We search for the biaxial strain in the (0001) plane at which the volume per atom of Si6GePb2C7 (P3m1) reaches 12.92 Å³ within 0.05 Å³, computing each run with LDA in CP2K. The setup permits runs at -3.6, -2.4, -1.2 and 0 %. No intermediate or further settings enter the calculation.

We start at 0 % and obtain 13.19 Å³. So far the value is too high. We know that stretching a crystal usually gives it more volume. The next run therefore uses -1.2 % and returns 12.89 Å³. The result meets the target of 12.92 Å³ within the tolerance, so the search stops here. Interpolating between the runs, we place exactly 12.92 Å³ at about -1.08 %.